This search varies the biaxial strain in the (100) plane for Ti4NbN5 (C2/m) until its density comes within 0.009 g/cm³ of 5.930 g/cm³. Each run uses PBE in GPAW. Runs are possible only at 0, +0.75, +1.5 and +2.25 %.

The first run, at 0 %, gives 5.981 g/cm³.

The current result is too high. It is known that stretching a crystal usually lowers its density. This points to +0.75 %, which gives 5.924 g/cm³.

The result is close enough to the target of 5.930 g/cm³. The search stops here.

The runs, interpolated, place exactly 5.930 g/cm³ at roughly +0.671 %.